The question addressed here is which strain along [0001] under uniaxial stress brings the minimum direct gap of BaCO3 (R3m) to 4.56 eV, to within 0.01 eV, and it is answered by a series of PBE+D3(BJ) calculations with GPAW. Within the present set of calculations, the setting can take only the values 0, +1.5, +3 and +4.5 %, and values in between are not accessible.

The search opens with a run at +1.5 %, which gives 4.68 eV.

Because the value is too high and the direction of the change is not yet known, a second calculation is carried out at +4.5 %, giving 4.56 eV. This lies within the tolerance around the target of 4.56 eV, so the search ends here after two runs.